This entry searches 11 crystals that contain germanium for a volume per atom of 23.574 Å³ within 0.700 Å³. Each candidate is calculated in turn with r2SCAN in the unnamed plane-wave code.

Candidates listed with their known mean atomic mass:

```
candidate          mean atomic mass (u)
GeO2 (P3_121)                     34.88
ZrTiSi2Ge2 (F222)                 56.75
Cs2GeF6 (Fm-3m)                   50.27
HfNbGe4 (F222)                    93.65
Al2GeSe (I-42d)                   51.39
ZnGeP2 (I-42d)                    49.99
Si5Ge7Sn2 (Imm2)                  63.30
SiGe4Sn3 (Cm)                     84.34
Ge4SnPb3 (Amm2)                  128.85
InGeSbTe4 (I-4m2)                117.09
WSiGe (Fdd2)                      94.85
```

The candidates are crystals that contain germanium. Earlier results for crystals that contain germanium indicate that a higher mean atomic mass mostly comes with a larger volume per atom, and this guides which candidate is tried.

First candidate: ZnGeP2, giving 19.899 Å³. Too low: the search moves to a higher mean atomic mass, choosing Si5Ge7Sn2 (63.30 u). The result is 23.220 Å³. With this result the crystal meets the target of 23.574 Å³, after two runs in all.